We look for the thickness of a film with (001) faces that gives OsSi (P2_13) a surface energy of 2.77 J/m², to within 0.01 J/m². Each run is a PBE calculation in PySCF. We may pick from 4.8, 7.2, 9.6 and 12 Å. No other setting can be run.

We start at 9.6 Å. The result is 2.73 J/m².

This falls short of the target. A single point cannot show the way. At 12 Å, the second run gives 2.77 J/m². Close enough. The target of 2.77 J/m² is reached, and the search ends after two runs.